**Finding the biaxial strain in the (0001) plane that gives LiNbO2 (P6_3/mmc) a chosen band gap**

At which biaxial strain in the (0001) plane does LiNbO2 (P6_3/mmc) reach a band gap of 1.787 eV, within 0.010 eV? We determine this by LDA calculations with Quantum ESPRESSO. Keep in mind that calculations are possible at -1.5, -0.75, 0, +0.75 and +1.5 % and at no other settings.

We start at +1.5 % and obtain 1.583 eV. The first run used a setting at one end of the available range, and its result came out too low. Only settings on one side are left to try, so the next run uses +0.75 %. It gives 1.628 eV. A straight line through the two latest points gives about -1.90 %. We run the nearest available setting, -1.5 %, and get 1.782 eV. That is close enough to the target, and no further run is needed.